The question is at which thickness of a film with (110) faces the electron affinity of BaTe (rock salt) comes to 1.102 eV, within 0.040 eV. It was answered by calculations with PBE using SIESTA 5.4.2. The geometries were taken from an earlier relaxation with PBEsol. The settings available for the runs are limited to 4.9, 9.8, 14.7 and 19.7 Å.

At 14.7 Å, the first calculation yielded 1.764 eV. As the value was too high and the direction of change was not yet known, a second run was made at 9.8 Å. It gave 1.575 eV.

The change was in the correct direction but insufficient. A run at 4.9 Å, further along, gave 1.128 eV. With this, the target was reached to within the tolerance after three runs in total.